At which biaxial strain in the (001) plane does the volume per atom of In2AsP (P-4m2) reach 27.53 Å³, within 0.06 Å³? Calculations with GFN1-xTB in tblite answer this. Runs could be performed at -3, -1.5, 0, +1.5 and +3 % and at no other settings.

The first run, at 0 %, gives 27.24 Å³. The value so far was too low. Since stretching a crystal usually gives it more volume, the next run moved to +3 %, which gave 27.73 Å³. A straight line through the last two runs reaches the target at about +1.8 %. The nearest available setting is +1.5 %, which gives 27.50 Å³. That result is within the tolerance, and no further runs were needed.